## Screening crystals that contain aluminium for a target minimum direct gap

Which of 12 crystals that contain aluminium has a minimum direct gap of 2.0 eV, within 0.1 eV? To find out, the minimum direct gap is calculated with PBEsol in the unnamed plane-wave code, one candidate at a time.

Earlier calculations already provide the formation energy of each candidate, listed in the table below.

```json
[
  {"candidate": "AlGa3InN5", "structure": "R3m", "formation energy (eV/atom)": -0.578},
  {"candidate": "AlGa4InAs2P4", "structure": "Cm", "formation energy (eV/atom)": -0.358},
  {"candidate": "MgZrAl2O6", "structure": "P4/mmm", "formation energy (eV/atom)": -2.750},
  {"candidate": "LaYAl2O6", "structure": "Imm2", "formation energy (eV/atom)": -3.388},
  {"candidate": "AlAg2BS4", "structure": "I-4", "formation energy (eV/atom)": -0.530},
  {"candidate": "AlGa4InN6", "structure": "R3", "formation energy (eV/atom)": -0.614},
  {"candidate": "Al2GaIn2N5", "structure": "R3m", "formation energy (eV/atom)": -0.594},
  {"candidate": "Al5InSb6", "structure": "C222", "formation energy (eV/atom)": -0.111},
  {"candidate": "Al2In4As5P", "structure": "P3m1", "formation energy (eV/atom)": -0.255},
  {"candidate": "NaMgAlS3", "structure": "C2/c", "formation energy (eV/atom)": -1.077},
  {"candidate": "AlGa2Sb3", "structure": "C222_1", "formation energy (eV/atom)": -0.120},
  {"candidate": "Al4GaSb5", "structure": "Imm2", "formation energy (eV/atom)": -0.116}
]
```

The choice is guided by a trend seen in earlier results for crystals that contain aluminium: those with a higher formation energy mostly have a smaller minimum direct gap.

For Al4GaSb5, the first crystal tried, the result is 1.1 eV.

The result falls short, which calls for a crystal with a lower formation energy. The choice falls on NaMgAlS3, at -1.077 eV/atom, and the calculation gives 2.0 eV.

With that, the target of 2.0 eV is met within the tolerance, and the search has found its crystal after two runs.